At which biaxial strain in the (10-10) plane does the volume per atom of Li4GaAu2Pb (R3m) reach 16.56 Å³, within 0.03 Å³? You answer this with MACE-MPA-0 calculations in MACE 0.3.16. For this task, you pick your runs from -3, -2, -1 and 0 % and from nothing else.

A first calculation at 0 % gives 16.98 Å³.
So far the result is too high. We know that stretching a crystal usually gives it more volume. This tells us which side to search, and the next run uses -2 %, which gives 16.64 Å³.
The value moved toward the target but did not reach it. You continue to -3 % and get 16.50 Å³.
No setting reaches the target of 16.56 Å³. The neighbouring settings -3 % and -2 % give results on either side of it, but neither lies within the tolerance. The closer one is -3 %, with 16.50 Å³. A straight line between the two results crosses the target at about -2.6 %.